### Finding a crystal with a chosen volume per atom among crystals that contain aluminium

Which of 12 crystals that contain aluminium has a volume per atom of 10.2 Å³, within 0.6 Å³? To answer this, the volume per atom is calculated for one candidate at a time with SevenNet-0 in SevenNet.

Known values of mean atomic mass for the candidates are as follows.

<table>
<tr><th>candidate</th><th>mean atomic mass (u)</th></tr>
<tr><td>AlGaIn2As4 (P3m1)</td><td>78</td></tr>
<tr><td>Al2GaN3 (P3m1)</td><td>28</td></tr>
<tr><td>Al4In4P7N (Cm)</td><td>50</td></tr>
<tr><td>HfAl4C4 (P-3m1)</td><td>37</td></tr>
<tr><td>Al3BSb4 (P-43m)</td><td>72</td></tr>
<tr><td>Sc2Al2GaSb5 (Imm2)</td><td>82</td></tr>
<tr><td>AlCuIr (P3m1)</td><td>94</td></tr>
<tr><td>ZnAl3 (P6_3/mmc)</td><td>37</td></tr>
<tr><td>TiAl2O5 (Cmcm)</td><td>23</td></tr>
<tr><td>AlCo4Si (P-6m2)</td><td>48</td></tr>
<tr><td>Al2Ga3InAs2N4 (Cm)</td><td>49</td></tr>
<tr><td>Al3NiPtRh (P4mm)</td><td>73</td></tr>
</table>

For crystals that contain aluminium, previous results indicate that the mean atomic mass and the volume per atom tend to rise together, a higher mean atomic mass mostly accompanying a larger volume per atom. The next candidate is chosen with this in mind. The search starts with ZnAl3, which gives 16.3 Å³. Too high, so the search moves to a lower mean atomic mass. TiAl2O5, at 23 u, yields 10.5 Å³. This crystal matches the target within the tolerance and is the one sought.